The question is at which biaxial strain in the (001) plane the band gap of LaNbO4 (C2/c) reaches 3.807 eV, within 0.020 eV. Calculations with PBE in Quantum ESPRESSO 7.5 answer it. Before these calculations, all structures were relaxed with PBEsol. The set of accessible settings is limited to -1.5, 0, +1.5 and +3 %.

A first run at 0 % gives 3.674 eV.
This is below the target. A second point is needed to see the trend. It is taken at +1.5 % and gives 3.804 eV.
This matches the target of 3.807 eV closely enough. The search ends.